Goal: a band gap of 0.83 eV for GaAlAs2 (Cm), within 0.01 eV, by choosing the biaxial strain in the (100) plane. Method: WC, run in SIESTA. Before these calculations, all structures had been relaxed with PBEsol. Runs are available only at -1.6, -0.8, 0, +0.8 and +1.6 %.

We begin at 0 %. The result is 1.00 eV.

Too high so far. We cannot yet tell which way to move. The second run, at -1.6 %, yields 1.03 eV.

The value moved away from the target. We switch to the other side, at +0.8 %, which gives 0.96 eV.

Right direction, not yet far enough. The run at +1.6 % yields 0.83 eV.

This falls within the tolerance. No further runs are needed.